## Which of the point defects in crystals that contain selenium has the maximum gap near the Fermi level we want?

Which of 14 point defects in crystals that contain selenium has a maximum gap near the Fermi level of 0.696 eV, within 0.070 eV? Calculations with PBEsol in VASP, one candidate at a time, can find out.

Previous calculations supply the distance to the site's neighbours for all of the candidates, collected here.

| candidate | crystal structure | defect | mean distance to neighbours (Å) |
|---|---|---|---|
| SnSe2O6 | P2_1/c | 8.33% N | 1.795 |
| Zn2TeSe | P-4m2 | Sb-doped, cell of 32 atoms | 2.553 |
| Zn4Cd2Te3Se3 | P3m1 | 16.7% Al | 2.441 |
| Sb4Te3Se3 | – | 25% Sn, sheet | 2.916 |
| BiSbTe2Se | – | Cd-doped, sheet, cell of 20 atoms | 2.944 |
| ZnCdSeS | P3m1 | Br-doped, cell of 36 atoms | 2.769 |
| CdCu2SiSe4 | I-4 | In-doped, cell of 32 atoms | 2.662 |
| Cd2TeSe | P-4m2 | 12.5% Sb | 2.749 |
| In2HgSe4 | I-4 | Al-doped, cell of 35 atoms | 2.424 |
| Zn3CdSeS3 | P3m1 | Mg-doped, +3% biaxial strain in the (0001) plane, cell of 32 atoms | 2.474 |
| Al2Se3 | Cc | 5.56% Sb | 2.588 |
| Mg2Cd4TeSe5 | P3m1 | Al-doped, cell of 48 atoms | 2.533 |
| Zn3SeS2 | R3 | Cu-doped, cell of 24 atoms | 2.290 |
| Mg3Se2S | Imm2 | Cu-doped, cell of 30 atoms | 2.383 |

Previous results offer a hint for point defects in crystals that contain selenium: where the distance to the site's neighbours is larger, the maximum gap near the Fermi level is mostly smaller.

First up is Cu-doped Mg3Se2S, with a result of 2.018 eV.

Above the target, then. Next in line is Cd-doped BiSbTe2Se, chosen for its larger distance to the site's neighbours of 2.944 Å, and it gives 0.653 eV.

That matches the target of 0.696 eV, so this crystal is the one sought.